This search looks for the biaxial strain in the (0001) plane that gives GaIn2As3 (P6_3mc) a density of 5.17 g/cm³ ± 0.01 g/cm³. The runs are made with PBE in GPAW. Runs are possible only at -1, -0.5, 0, +0.5 and +1 %.

The search begins at 0 %, which gives 5.25 g/cm³.

So far the value is too high. It is known that stretching a crystal usually lowers its density. This points to +1 % as the next setting. The result is 5.17 g/cm³.

This matches the target of 5.17 g/cm³ within the tolerance. The search stops here.